**Finding the biaxial strain in the (0001) plane that gives AlNi (R-3m) a chosen density**

For AlNi (R-3m), we search for the biaxial strain in the (0001) plane that brings the density to 5.516 g/cm³, allowing a deviation of 0.020 g/cm³. All runs use PBEsol in VASP 6.6.1. Only the following settings are available for runs: 0, +1.5, +3 and +4.5 %.

The first run, at +4.5 %, gives 5.470 g/cm³.

At this stage the value is too low. Physics helps with the next step: stretching a crystal usually lowers its density. We therefore choose +1.5 %, which gives 5.706 g/cm³.

The target is enclosed by the runs at +1.5 % and +4.5 %, and the setting +3 % lies between them. There we find 5.584 g/cm³.

Between +3 % and +4.5 %, which are adjacent settings, the result crosses the target of 5.516 g/cm³. Neither of them is within the tolerance, however. Of the two, +4.5 % comes closest with 5.470 g/cm³. Drawing a straight line between the two results, we would expect the target at about +3.9 %.

The following table gathers each run mentioned above, arranged in the order in which it was made.

```
strain (%)  density (g/cm³)
4.5                   5.470
1.5                   5.706
3                     5.584
```